Finding a crystal with a chosen isotopically pure lattice thermal conductivity at 300 K among crystals that contain mercury

The question is which of 16 crystals that contain mercury has an isotopically pure lattice thermal conductivity at 300 K of 1.0 W/(m K), within 0.1 W/(m K). I calculate the isotopically pure lattice thermal conductivity at 300 K for one candidate at a time with PBEsol in VASP.

For each candidate the Debye temperature is available from earlier calculations and is listed here.

<table>
<tr><th>candidate</th><th>structure</th><th>elastic Debye temperature (K)</th></tr>
<tr><td>MgHgSe2</td><td>P-4m2</td><td>175.65</td></tr>
<tr><td>HgS</td><td>zinc blende</td><td>163.85</td></tr>
<tr><td>Ga2HgS4</td><td>I-4</td><td>252.01</td></tr>
<tr><td>Zn2HgTe3</td><td>I-4m2</td><td>186.47</td></tr>
<tr><td>CaHgF4</td><td>P4/nmm</td><td>287.83</td></tr>
<tr><td>Hg4SeS3</td><td>Pmm2</td><td>158.02</td></tr>
<tr><td>CaHgF4</td><td>P4/mmm</td><td>290.12</td></tr>
<tr><td>K2HgO2</td><td>I4/mmm</td><td>215.73</td></tr>
<tr><td>CdHgS2</td><td>P-4m2</td><td>187.20</td></tr>
<tr><td>Cd2HgSeS2</td><td>I-4m2</td><td>185.44</td></tr>
<tr><td>MgHg2S3</td><td>I-4m2</td><td>192.44</td></tr>
<tr><td>Cd2HgTe3</td><td>P3m1</td><td>148.77</td></tr>
<tr><td>BeHgS2</td><td>P3m1</td><td>277.09</td></tr>
<tr><td>Mg3HgSe4</td><td>P-43m</td><td>200.83</td></tr>
<tr><td>Hg3TeS2</td><td>I-4m2</td><td>144.67</td></tr>
<tr><td>Hg4TeS3</td><td>P-43m</td><td>148.82</td></tr>
</table>

Among crystals that contain mercury, a higher Debye temperature has mostly gone with a higher isotopically pure lattice thermal conductivity at 300 K in earlier results. I let this guide my choice.

For the first candidate, Hg4TeS3, the result is 0.5 W/(m K).

With the result below the target, I go to a higher Debye temperature and calculate MgHgSe2 (175.65 K). It gives 1.8 W/(m K).

Linear estimate from the last two results: the target at a Debye temperature near 159.14 K. The closest remaining candidate is Hg4SeS3, with 158.02 K, and it yields 1.0 W/(m K).

This crystal is the one I was looking for, so the search ends here.